This search seeks the pressure for which TiNbRu2 (Heusler) has a maximum zone-centre phonon frequency without LO shift of 224 cm⁻¹, with a tolerance of 1 cm⁻¹. Each run is a PBEsol calculation performed in VASP. Within this study, a crystal can be evaluated at 0, 5, 10 and 15 GPa only.

A first calculation is made at 0 GPa and returns 216 cm⁻¹. The first run used the extreme setting, and the value it gave is too low. Only settings on one side of the range remain, so 5 GPa is tried next. It gives 224 cm⁻¹. The target of 224 cm⁻¹ is thereby met within the tolerance, and the search stops here.